The strain along [11-20] under uniaxial stress is varied until the mean nearest-neighbour distance of CdS (wurtzite), calculated with SevenNet-l3i5 in SevenNet 0.13.0, lies within 0.0005 Å of 2.5668 Å. Calculations are available only at -2.4, -1.6, -0.8 and 0 %.

The first result, at 0 %, is 2.5713 Å.

The value so far is too high. Since stretching a crystal usually moves its atoms apart, the next setting is -0.8 %, which gives 2.5684 Å.

A linear estimate from the last two runs puts the target near -1.24 %. The closest available setting is -1.6 %, which gives 2.5657 Å.

The neighbouring settings -1.6 % and -0.8 % bracket the target of 2.5668 Å, but neither result lies within the tolerance. The closest is -1.6 %, with 2.5657 Å. A straight line between the two results reaches the target at about -1.27 %.